**Matching a target effective electron mass within crystals that contain lithium**

One at a time, candidates from 9 crystals that contain lithium are calculated with RPBE in SIESTA 5.4.2, until one shows an effective electron mass of 0.446 mₑ within 0.060 mₑ. The geometries come from an earlier relaxation with PBE. Earlier calculations provide the band gap for all candidates, shown in the table.

```
candidate,structure,band gap (eV)
NaLi2Ga3Se3S3,P31m,1.05
Li4ZrS3O,Cmc2_1,2.63
Na3Li2Ag3Se4,Cm,0.54
Li2ZrO3,C2/c,3.89
Li4SnS3O,Cmc2_1,1.80
NaLiNb2O6,R3,3.17
LiTa2AgO6,Cmmm,1.66
NaLiTaNbO6,R3,3.16
Li4TiS3O,Cmc2_1,1.81
```

Earlier results for crystals that contain lithium show that those with a larger band gap mostly have a larger effective electron mass. This guides the choice of the next candidate. First, Li2ZrO3 is calculated. Its effective electron mass is 0.772 mₑ. Since the value is too high, the search turns to a smaller band gap, choosing NaLiNb2O6 (3.17 eV). It gives 1.440 mₑ. The result for NaLiNb2O6 does not follow the rule of thumb and lies further from the target. Other factors besides the band gap play a part, and the search goes on. Since the value is too high, the search turns to a smaller band gap, choosing Li4TiS3O (1.81 eV). It gives 2.950 mₑ. This step, to Li4TiS3O, went against the rule of thumb and away from the target. The band gap is therefore not everything, and the search continues. Since the value is too high, the search turns to a smaller band gap, choosing NaLi2Ga3Se3S3 (1.05 eV). It gives 0.425 mₑ. Since the value is within the tolerance, this crystal is the answer, and no further crystals need to be checked.